Screening crystals of space group I-4 for a target band gap

Among 8 crystals of space group I-4, one with a band gap of 5.7 eV, within 0.1 eV, was sought. Candidates were calculated one after another with PBE, using VASP. Below, each candidate is listed with its volume per atom, taken from earlier calculations.

| candidate | volume per atom (Å³) |
|---|---|
| GaCuBTe4 | 26.6 |
| Al5AsN4 | 12.5 |
| Ca2WSeO8 | 13.3 |
| GaInCu2S4 | 20.5 |
| MgHgGeSe4 | 27.6 |
| SrCaWMoO8 | 14.4 |
| Cu2HgSiS4 | 19.9 |
| AlNO4 | 11.3 |

Earlier results for crystals of space group I-4 showed that those with a larger volume per atom mostly had a smaller band gap, and this guided the choice of candidates.

The first candidate was SrCaWMoO8, whose band gap came out as 3.7 eV.

The value lay below the target, so AlNO4, with a smaller volume per atom (11.3 Å³), followed. It gave 5.7 eV.

The search ended here, since this was the crystal that had been sought.